## Matching a target minimum direct gap within crystals of four elements

The aim is to find which of 14 crystals of four elements has a minimum direct gap of 0.65 eV within 0.10 eV. Calculations with PBEsol in Quantum ESPRESSO 7.5 treat the candidates one after the other. All calculations use structures that we first relax with PBE.

All candidates come with a known mean atomic mass, given in the following table.

| candidate | structure | mean atomic mass (u) |
|---|---|---|
| Al2GaInN4 | I-42m | 36.8 |
| AlGaInP3 | Imm2 | 50.7 |
| SrHfAl2O6 | R32 | 41.6 |
| Cd7Te4Se2S | Cm | 106.2 |
| YScGaN3 | P3m1 | 40.9 |
| BaMgC2O6 | R-3c | 28.2 |
| Sn5Te2SeS2 | I4mm | 99.2 |
| Al7InP4N4 | Cm | 30.2 |
| AlGaInAs3 | Cm | 72.7 |
| BaLaGaO4 | I4mm | 58.6 |
| Al2InBN4 | P3m1 | 29.5 |
| KLaHf2O6 | P4/mmm | 63.1 |
| Sr4ScNbO8 | C2/m | 44.0 |
| CsBa2AsCl2 | P-6m2 | 92.2 |

The choice of candidates follows a trend seen in earlier results for crystals of four elements. In these, a higher mean atomic mass usually comes with a smaller minimum direct gap. The first candidate is KLaHf2O6, whose minimum direct gap comes out at 3.67 eV. Since the result is too high, the next candidate has a higher mean atomic mass. Cd7Te4Se2S (106.2 u) gives 0.24 eV. A linear estimate from the last two results places the target near a mean atomic mass of 101.0 u. The nearest remaining candidate, Sn5Te2SeS2 with 99.2 u, yields 0.31 eV. The result lies below the target, which points to CsBa2AsCl2 with its lower mean atomic mass of 92.2 u. It yields 0.98 eV. The results to date and the search rule narrow the mean atomic mass of the wanted crystal to the range from 92.2 u to 99.2 u. No candidate that we have not yet tried falls within it, so the search stops after four runs. The closest value comes from CsBa2AsCl2, at 0.98 eV.